Finding a suitable electron affinity among films with (11-20) faces

This page records a search among 13 films with (11-20) faces for an electron affinity of 3.69 eV (tolerance 0.10 eV). Each candidate was calculated individually with PBEsol as implemented in CP2K 2026.2.

The following table lists the band gap of each candidate, taken from earlier calculations.

```
candidate	crystal structure	film	band gap (eV)
ZnHg4Se5(11-20)	R3m	8.5 Å	0.750
AlAs(11-20)	wurtzite	6.1 Å	0.928
GeTe(11-20)	R3m	6.2 Å	0.547
LaYO3(11-20)	P3m1	7.6 Å	2.966
SrCdF4(11-20)	R-3m	4.0 Å	4.445
ZnS(11-20)	R3m	7.6 Å	2.583
CdSe(11-20)	wurtzite	8.6 Å	1.546
ZrCu2WO6(11-20)	R-3	7.8 Å	1.020
InCuO2(11-20)	R-3m	8.3 Å	0.165
Al2TeC(11-20)	R3m	12.7 Å	0.306
AlAgTe2(11-20)	P3m1	6.6 Å	0.431
MgZn3Se2S2(11-20)	P3m1	3.9 Å	2.991
Na5BrCl4(11-20)	R-3m	4.0 Å	4.233
```

Within films with (11-20) faces, the band gap and the electron affinity have mostly moved in opposite directions in earlier results, those with a larger band gap having a smaller electron affinity. The next candidate is chosen accordingly. A first calculation on SrCdF4(11-20) yields 2.65 eV. To raise the result, a candidate with a smaller band gap is needed. MgZn3Se2S2(11-20), at 2.991 eV, gives 3.34 eV. Linear estimate from the last two points: target at a band gap of about 2.253 eV. Closest remaining candidate: ZnS(11-20), at 2.583 eV. Result: 3.58 eV. The next candidate is CdSe(11-20), selected for its smaller band gap of 1.546 eV, since the previous value was too low. Its result is 4.22 eV. With four runs completed, the search is closed without a result. The wanted crystal is expected to have a band gap somewhere between 1.546 eV and 2.583 eV, according to the results and the rule followed throughout, and no untried candidate meets this condition. The closest value was 3.58 eV, found for ZnS(11-20).